Among 13 crystals that contain sodium, we look for one whose maximum zone-centre phonon frequency without LO shift equals 314 cm⁻¹ to within 20 cm⁻¹. The maximum zone-centre phonon frequency without LO shift is calculated with MACE-MPA-0 in MACE, one candidate after another.

Earlier calculations provide the mean nearest-neighbour distance for each of the candidates, and we collect these values in the table that follows.

| candidate | structure | mean nearest-neighbour distance (Å) |
|---|---|---|
| NaPt2S3 | R-3m | 2.478 |
| Na2MgGeO4 | Pmm2 | 2.055 |
| Na2SrSnO4 | P-6m2 | 2.191 |
| Na7InO4 | Cmmm | 2.336 |
| NaLaTa2O6 | Fm-3m | 2.178 |
| NaLiFe4O6 | P-3m1 | 2.111 |
| Na2Pt | P6_3/mmc | 2.918 |
| NaSrTa2O6 | Cmmm | 2.158 |
| NaInS2 | R-3m | 2.729 |
| NaLiFe2Sb2 | P4mm | 2.731 |
| NaMgPO3 | Cmcm | 1.894 |
| NaAgSe | I4/mmm | 2.623 |
| NaAs | P4/mmm | 2.998 |

Earlier results for crystals that contain sodium show that those with a larger mean nearest-neighbour distance mostly have a lower maximum zone-centre phonon frequency without LO shift, and this guides our choice among the candidates.

For the first candidate, Na2MgGeO4, the maximum zone-centre phonon frequency without LO shift comes to 589 cm⁻¹. This is too high, so a crystal with a larger mean nearest-neighbour distance is chosen next: NaPt2S3, with a mean nearest-neighbour distance of 2.478 Å. It gives 323 cm⁻¹. The result lies close enough to the target of 314 cm⁻¹, and this crystal is therefore the one sought.